Our question is which of 13 films that contain arsenic has an ionisation energy of 5.790 eV, allowing a tolerance of 0.040 eV. We calculate the ionisation energy with PBEsol in Quantum ESPRESSO, one candidate after another. We can draw on earlier calculations here, since they give the mean nearest-neighbour distance of every candidate. The table that follows summarizes them.

| candidate | crystal structure | film | mean nearest-neighbour distance (Å) |
|---|---|---|---|
| GaTlAsP(11-20) | P3m1 | 6.1 Å | 2.4440 |
| Ga5As4P(11-20) | R3m | 4.0 Å | 2.3685 |
| Hg2AsI(11-20) | R3m | 4.5 Å | 2.5978 |
| Al3In2As5(100) | I-4m2 | 8.3 Å | 2.4842 |
| KSnAs(10-10) | P6_3mc | 7.1 Å | 2.8449 |
| CdAs2O6(11-20) | P-31m | 4.9 Å | 1.8056 |
| Ga3Sb2As(100) | I-4m2 | 4.2 Å | 2.5132 |
| PdAs2(001) | Pa-3 | 6.0 Å | 2.4047 |
| Al2AsP(110) | Pmn2_1 | 3.4 Å | 2.3245 |
| In4AsP2N(11-20) | R3m | 6.1 Å | 2.3844 |
| Ga3As2P(100) | Imm2 | 5.9 Å | 2.3796 |
| GaInSbAs(11-20) | R3m | 4.3 Å | 2.5138 |
| Ga2In3SbAs4(100) | Imm2 | 8.5 Å | 2.5424 |

We can let earlier results guide the search. Among films that contain arsenic, those with a larger mean nearest-neighbour distance have mostly shown a lower ionisation energy.

The first candidate is PdAs2(001), and the calculation gives an ionisation energy of 4.925 eV.

Since the result is too low, the next candidate should have a smaller mean nearest-neighbour distance. Al2AsP(110), at 2.3245 Å, gives 5.772 eV.

Since this result falls within the tolerance, we have found the crystal that matches 5.790 eV, after two runs.